Using VASP with PBEsol, I searched for the biaxial strain in the (001) plane at which the mean nearest-neighbour distance of Si3Sn7 (Imm2) comes to 2.740 Å, within 0.002 Å. The settings we could run are -2, -1, 0, +1 and +2 %. Nothing in between was computed.

Starting point 0 %, result 2.757 Å.

Stretching a crystal usually moves its atoms apart. Given that the value is too high, −1 % is the sensible next setting, and it gives 2.749 Å.

Drawing a straight line through the last two results puts the target near −2.1 %. I ran the nearest setting, −2 %, and got 2.740 Å.

That is within the tolerance, so the search stops here.

The table below lists every run so far, oldest first.

| strain (%) | mean nearest-neighbour distance (Å) |
|---|---|
| 0 | 2.757 |
| −1 | 2.749 |
| −2 | 2.740 |